At which pressure does the lattice parameter c of LaRh3 (R-3m) reach 26.52 Å, within 0.03 Å? I ran PET-OMat-S calculations in UPET to find out. The runs are limited to the following settings: 0, 3, 6, 9 and 12 GPa.

Starting point 9 GPa, result 26.20 Å. The value so far is too low. Since pressure usually shortens the lattice parameters, the next run goes to 3 GPa, which gives 26.53 Å. Good enough. The search ends here, after two runs in total.